Finding the strain along [001] under uniaxial stress that gives SnC3 (P-4m2) the transverse strain I want

To find the strain along [001] under uniaxial stress at which SnC3 (P-4m2) has a transverse strain of 0.199 % (within 0.040 %), I ran a series of PBE calculations with VASP. Runs are only possible at -1.6, -0.8, +0.8 and +1.6 %, so the answer has to come from one of those settings.

The first run, at +1.6 %, gives -0.400 %. Because a crystal that is stretched in one direction usually shrinks across it, a result that is too low points toward -0.8 %. Running that setting gives 0.218 %.

That meets the target within the tolerance, so we can stop here. Between the runs, an interpolation puts the exact value of 0.199 % at roughly -0.726 %.